To identify which of 10 crystals of space group I-4m2 reaches a minimum direct gap of 2.550 eV within 0.070 eV, the minimum direct gap is calculated candidate by candidate with WC as implemented in SIESTA. The crystal structures had previously been relaxed with PBE. Each candidate's mean atomic mass, already known, is given in the table below.

| candidate | mean atomic mass (u) |
|---|---|
| Al2Ga3P5 | 41.8 |
| Al2Ga3As5 | 63.8 |
| Al2Ga3Sb5 | 87.2 |
| ZrTiSi2O8 | 26.9 |
| ZrHfSi2O8 | 37.8 |
| MgCd4TeS4 | 73.0 |
| La2Ti3ZnO10 | 40.4 |
| Al2Ga3N5 | 33.3 |
| ZrSi2GeO8 | 29.0 |
| LaNbSi2O8 | 34.7 |

The choice of candidates was guided by earlier results for crystals of space group I-4m2, according to which those with a higher mean atomic mass mostly show a smaller minimum direct gap. The first candidate is Al2Ga3Sb5, for which a minimum direct gap of 0.223 eV is obtained. This result is too low, so a crystal with a lower mean atomic mass is taken next: Al2Ga3P5, with a mean atomic mass of 41.8 u. It gives 1.443 eV. The value is too low, and ZrSi2GeO8, having a lower mean atomic mass of 29.0 u, is therefore examined. It gives 1.027 eV. The result for ZrSi2GeO8 moved away from the target, contrary to the rule of thumb, so the mean atomic mass alone does not decide the outcome. The search is nevertheless continued. To raise the result, a crystal with a lower mean atomic mass is selected: ZrTiSi2O8 (26.9 u). Its calculation yields 2.510 eV. The target of 2.550 eV is reached within the tolerance, and the search was completed after four runs with this crystal.